The search covers 9 crystals with the fcc structure. The goal is a bulk modulus of 68 GPa, within 10 GPa. Each candidate is calculated in turn with optB88-vdW in SIESTA. The candidates and their mean nearest-neighbour distances from earlier calculations are listed in the table.

```json
[
  {"candidate": "Pm", "mean nearest-neighbour distance (Å)": 3.603},
  {"candidate": "Ru", "mean nearest-neighbour distance (Å)": 2.703},
  {"candidate": "Ni", "mean nearest-neighbour distance (Å)": 2.477},
  {"candidate": "Al", "mean nearest-neighbour distance (Å)": 2.880},
  {"candidate": "Ir", "mean nearest-neighbour distance (Å)": 2.748},
  {"candidate": "Hf", "mean nearest-neighbour distance (Å)": 3.143},
  {"candidate": "Pt", "mean nearest-neighbour distance (Å)": 2.815},
  {"candidate": "Li", "mean nearest-neighbour distance (Å)": 3.033},
  {"candidate": "La", "mean nearest-neighbour distance (Å)": 3.702}
]
```

Earlier results for crystals with the fcc structure show that a larger mean nearest-neighbour distance mostly goes with a lower bulk modulus. This guides the choice among the candidates. The first calculation, for Li, gives 14 GPa. The result is below the target, so a crystal with a smaller mean nearest-neighbour distance comes next. This is Al, with 2.880 Å. Its result is 65 GPa. This crystal meets the target of 68 GPa. The search stops here.